Finding the biaxial strain in the (010) plane that gives Ga3InO6 (Cm) a chosen minimum direct gap

The question is at which biaxial strain in the (010) plane the minimum direct gap of Ga3InO6 (Cm) reaches 1.792 eV, within 0.007 eV. We answer it with PBEsol calculations in VASP. The runs can only be carried out at the following settings: -0.5, 0, +0.5 and +1 %.

We start at +1 % and obtain 1.687 eV. The first run used a setting at one end of the available range, and its result came out too low. Only settings on one side are left to try, so the next run uses +0.5 %. It gives 1.738 eV. The last two runs, joined by a straight line, point to roughly -0.03 %. At 0 %, the nearest setting available, the result is 1.787 eV. This lies within the tolerance around the target of 1.792 eV, so the search ends after three runs.